# The density of states near the Fermi level of crystals that contain cobalt and the search for a target value

Which of 15 crystals that contain cobalt has a density of states near the Fermi level of 0.51 states/eV per atom, within 0.06 states/eV per atom? To find out, the density of states near the Fermi level is calculated with PBE in SIESTA for one candidate at a time. The atomic positions and cell shapes had already been relaxed with LDA before the present calculations.

Before the search begins, the mean atomic mass is known for all candidates. The values are listed below.

```
candidate,structure,mean atomic mass (u)
CoNiPd2Ge4,Pm,78
InTlCo4,P-6m2,92
Co2NiSi6,P-3m1,38
Co3Ni3Pt2,P-4m2,93
Co4Cu,Immm,60
LaCo3B,Pm-3m,65
Al6CoCu,P-6m2,36
Fe3CoNiPd,P4mm,65
Mn2FeCo,Pmmm,56
CoNiSi4,R-3m,38
Mn2CoPd,Pmmm,69
TiNbCo6,P4/mmm,62
Al2CoNi,P4/mmm,43
TaNbCo6,P4/mmm,78
GaInCo4,P-6m2,70
```

Among crystals that contain cobalt, a higher mean atomic mass mostly goes with a higher density of states near the Fermi level, as earlier results show. This tells us which candidates to try first.

For TiNbCo6, the first candidate, the calculation yields 1.05 states/eV per atom. We are above the target, so a crystal with a lower mean atomic mass comes next. For Al2CoNi, with 43 u, the value is 0.55 states/eV per atom. The result agrees with the target within the tolerance, so the search ends with this crystal.